# Number of layers as a handle on the electron affinity of SnF4 (I4/mmm)

I looked for the number of layers that brings the electron affinity of SnF4 (I4/mmm) to 7.037 eV, within 0.040 eV, using r2SCAN+rVV10 in VASP 6.6.1. For the geometries, I used structures that had already been relaxed with r2SCAN+D3(BJ), a different method. Keep in mind that runs are only possible at 1, 2, 3 and 4 layers, so the answer has to be one of those settings.

At 2 layers, the first calculation comes out at 6.656 eV. Too low. With only one point it isn't clear which way to move, so I tried 3 layers next and got 6.909 eV.

That moved the right way but not far enough, so the next run is further on, at 4 layers. It gives 7.015 eV. That's within the tolerance, so the search is done.